At which share of N replaced by P does the mean nearest-neighbour distance of GeN2 (Pa-3) reach 1.6728 Å, within 0.0100 Å? We answered this with calculations using r2SCAN in GPAW. Calculations are available only at 0, 25, 62.5, 87.5 and 100 %, so the answer is limited to these settings.

The first run, at 62.5 %, gives 1.9420 Å.

Since the value is too high and one run cannot tell which way to go, we checked 0 % as well and found 1.6365 Å.

With the target between the values at 0 % and 62.5 %, we tried 25 %, between the two, which yields 1.6715 Å.

This is within the tolerance, which ends the search after three runs.